## Matching a specified Young's modulus among crystals that contain silicon

The question is which of 11 crystals that contain silicon has a Young's modulus equal to 184.1 GPa to within 10.0 GPa. Candidates are calculated one after another with r2SCAN, using VASP 6.6.1.

Table: volume per atom of each candidate, taken from earlier calculations.

```
candidate       structure  volume per atom (Å³)
SnSiO4            P-42_1m                  9.84
CdSiSb2             I-42d                 30.40
HfTaSi2            P4/mmm                 17.86
HfPdSi       half-Heusler                 18.28
Mn3Si          Cu3Au type                 12.58
AlSiCN               P3m1                 10.37
PtSi             wurtzite                 19.29
SiGe3C4             P-43m                 11.62
CdCuAgSiSe4           I-4                 23.97
SrSi2              P4_332                 23.32
Au2HgSiTe4          I-42m                 30.94
```

In earlier results for crystals that contain silicon, crystals with a larger volume per atom mostly had a lower Young's modulus, and this is used to direct the search.

1. Candidate 1: SiGe3C4. Calculated Young's modulus: 396.1 GPa.
2. Above target. Selecting a larger volume per atom: SrSi2, volume per atom 23.32 Å³, result 88.9 GPa.
3. Joining the last two results by a straight line gives a volume per atom of about 19.69 Å³ for the target. The closest candidate left is PtSi, at 19.29 Å³, which yields 32.2 GPa.
4. For PtSi, the deviation from the target increased, against the expected tendency. This shows that volume per atom is not the only factor. The search proceeds. To raise the result, Mn3Si is chosen, whose volume per atom is smaller (12.58 Å³). Its value is 190.4 GPa.

The result agrees with the target of 184.1 GPa within the tolerance. This crystal is therefore the one sought, found after four runs.